**Which of the crystals of space group P-6 has the wanted longitudinal speed of sound**

Here we look for a crystal among 14 crystals of space group P-6 with a longitudinal speed of sound of 3.556 km/s, within 0.100 km/s, calculating the longitudinal speed of sound with PBEsol in the unnamed plane-wave code candidate by candidate.

The table below lists the volume per atom of each candidate, taken from earlier calculations.

| candidate | volume per atom (Å³) |
|---|---|
| TaNbMoP3 | 15.0 |
| TaNbC2 | 11.9 |
| Hf3Si3N8 | 13.4 |
| Ba3Na3BiP2 | 30.3 |
| HfTaVN3 | 10.8 |
| TaVN2 | 10.3 |
| TaNbVN3 | 10.5 |
| TaMoN2 | 10.9 |
| Zr3Si3N8 | 13.5 |
| Ta2MoN3 | 11.0 |
| Pt6SiGe2 | 15.0 |
| Ca3Ag3As2P | 20.1 |
| Ta2NbN3 | 11.2 |
| Ta2VN3 | 10.5 |

In earlier results for crystals of space group P-6, the ones with a larger volume per atom mostly had a lower longitudinal speed of sound. This serves as a guide for the search.

The first candidate is Zr3Si3N8, and its longitudinal speed of sound comes out as 6.315 km/s.

Since the result is above the target, a crystal with a larger volume per atom comes next. Ba3Na3BiP2, at 30.3 Å³, gives 3.576 km/s.

This is the crystal that was being looked for, so the search ends here.